The question here is which of 15 crystals that contain scandium reaches a band gap of 1.4 eV, within 0.1 eV. Candidates are calculated one after the other with PBE+rVV10L, using VASP. The following table shows the mean atomic mass of all candidates, known in advance.

| candidate | structure | mean atomic mass (u) |
|---|---|---|
| Sc2Ge2Se5 | P-3m1 | 70 |
| KScHf2O6 | P4/mmm | 54 |
| YScInN3 | P3m1 | 48 |
| ScCu2 | I4/mmm | 57 |
| ScAg | CsCl type | 76 |
| ScAlGa2N4 | P-42m | 33 |
| Sc2InN3 | P-3m1 | 41 |
| Sc2AlN3 | I4/mmm | 26 |
| ScN | rock salt | 29 |
| ScHf | Cmmm | 112 |
| Sc3GaSi | Pm-3m | 47 |
| ScAlN2 | P3m1 | 25 |
| Sc3GaGe | Pm-3m | 55 |
| KMgScN2 | P-4m2 | 27 |
| Sc2InN3 | I4/mmm | 41 |

Within crystals that contain scandium, previous results show an opposite trend between the two properties: as the mean atomic mass increases, the band gap mostly decreases. The next candidate is chosen with this in mind.

1. The search begins with ScAg, which gives 0.0 eV.
2. That is below the target. The next candidate therefore has a lower mean atomic mass: Sc2InN3 (P-3m1), at 41 u, which gives 1.0 eV.
3. A linear estimate from the last two results places the target near a mean atomic mass of 27 u. The closest remaining candidate is KMgScN2, at 27 u. It gives 1.4 eV.

It matches the target of 1.4 eV, so the search ends here.